I want the biaxial strain in the (001) plane at which the volume per atom of B2SbAs (P-4m2) reaches 16.6 Å³, within 0.1 Å³. I calculate it with PET-MAD-S 1.6 in UPET 0.3.1. I can only run the calculation at 0, +1.2, +2.4 and +3.6 %.

The first run, at 0 %, gives 15.8 Å³. I need to correct a value that is too low. Given that stretching a crystal usually gives it more volume, the setting to try is +1.2 %. It yields 16.1 Å³. A straight line through the last two runs reaches the target at about +3.2 %. The nearest setting available is +3.6 %, which gives 16.6 Å³. That meets the target of 16.6 Å³, and I end the search.